Crystals of space group P3m1 that contain silver: selection by elastic constant C13

Among 11 crystals of space group P3m1 that contain silver, we look for one with an elastic constant C13 of 82.2 GPa ± 1.0 GPa. Candidates are calculated one by one with PET-OMat-S in UPET. From earlier calculations, the candidates have the following formation energies:

```json
[
  {"candidate": "Co2AgIr", "formation energy (eV/atom)": 0.209},
  {"candidate": "CoCu5Ag2", "formation energy (eV/atom)": 0.164},
  {"candidate": "AlCuAg2", "formation energy (eV/atom)": -0.027},
  {"candidate": "InAg2Au", "formation energy (eV/atom)": -0.005},
  {"candidate": "Ga2Cu3Ag", "formation energy (eV/atom)": 0.027},
  {"candidate": "In2Cu3Ag", "formation energy (eV/atom)": 0.188},
  {"candidate": "CuAg2Sn", "formation energy (eV/atom)": 0.141},
  {"candidate": "Al2Cu3Ag", "formation energy (eV/atom)": -0.032},
  {"candidate": "CuAg2Ru", "formation energy (eV/atom)": 0.275},
  {"candidate": "Co2CuAg", "formation energy (eV/atom)": 0.216},
  {"candidate": "Co2AgRh", "formation energy (eV/atom)": 0.190}
]
```

Guide: among crystals of space group P3m1 that contain silver, earlier results link a higher formation energy with a higher elastic constant C13 in most cases.

Starting with In2Cu3Ag, the calculation gives 14.8 GPa. The result is below the target. A higher formation energy is needed, so Co2CuAg (0.216 eV/atom) comes next and gives 81.7 GPa. That is the crystal we were looking for, found after two runs.